Here we search 10 crystals of space group Pmma that contain indium for one whose maximum atomic spin moment comes to 6.9 μB within 0.2 μB. Calculations with PBE+U in VASP are run for one candidate at a time.

The following table gives, for each candidate, the volume per atom found in earlier calculations.

```
candidate,volume per atom (Å³)
GdMgIn3Pt,22.78
RbIn2FeF10,15.13
CsMn2InF10,14.63
KV2InF10,13.87
KCr2InF10,13.66
RbInNi2F10,13.42
RbCrIn2F10,14.98
RbMn2InF10,14.18
EuMnIn4,25.03
RbIn2CoF10,14.92
```

For crystals of space group Pmma that contain indium, earlier results show that the volume per atom and the maximum atomic spin moment mostly rise together, so that a larger volume per atom goes with a larger maximum atomic spin moment. We used this trend to pick the next candidate.

The calculation for RbIn2FeF10, the first candidate, gives 4.4 μB. Since we are below the target, we look for a larger volume per atom. For GdMgIn3Pt it is 22.78 Å³, and the result is 7.0 μB. This crystal is therefore the one we set out to find, with 6.9 μB as the target, and no further candidates needed checking.